Tuning the volume per atom of ScHfCu2 (P4/mmm) by strain along [100] under uniaxial stress

At which strain along [100] under uniaxial stress does the volume per atom of ScHfCu2 (P4/mmm) come to 17.09 Å³, to within 0.01 Å³? This question is addressed through MACE-MPA-0 calculations carried out in MACE 0.3.16. Only the settings -0.5, 0, +0.5 and +1 % are open to calculation in the present work.

The initial run was made at +1 % and produced 17.16 Å³.

It is established that stretching a crystal usually gives it more volume. Given that the value so far is too high, the next setting to examine is 0 %, and its result is 17.10 Å³.

With 17.10 Å³ at 0 %, the target has been met, after two runs.